## Finding the biaxial strain in the (010) plane that gives NbWMo2Se8 (Pmm2) the wanted mean nearest-neighbour distance

At which biaxial strain in the (010) plane does the mean nearest-neighbour distance of NbWMo2Se8 (Pmm2) come to 2.5337 Å, within 0.0010 Å? Calculations with PBE+D3(BJ) in VASP 6.6.1 answer this. You may choose from -1.6, -0.8, 0, +0.8 and +1.6 %, and no other settings are possible.

Starting at 0 %, the result is 2.5385 Å.

So far the result is too high, and it is known that stretching a crystal usually moves its atoms apart. The search therefore continues with −0.8 % and obtains 2.5339 Å.

Since this is within the tolerance, no further runs are needed. In total the search took two runs.